Target mean nearest-neighbour distance of HfTi2TaSi4 (Pmmm) and the corresponding pressure

Calculations with PBEsol in VASP 6.6.1 were used to find the pressure at which HfTi2TaSi4 (Pmmm) attains a mean nearest-neighbour distance of 2.5456 Å, within 0.0030 Å. Results can be obtained at 0, 4, 8, 12 and 16 GPa, and at no other settings.

The calculation at 4 GPa, the first of the series, gave 2.5744 Å.

The result up to this point was too high. This, together with the fact that pressure usually brings the atoms closer together, led to 8 GPa being calculated next, and 2.5606 Å was obtained.

A straight line through the last two runs reaches the target at about 12.3 GPa. The nearest available setting, 12 GPa, gave 2.5471 Å.

The value agrees with the target of 2.5456 Å within the tolerance, and the search was therefore stopped after three runs.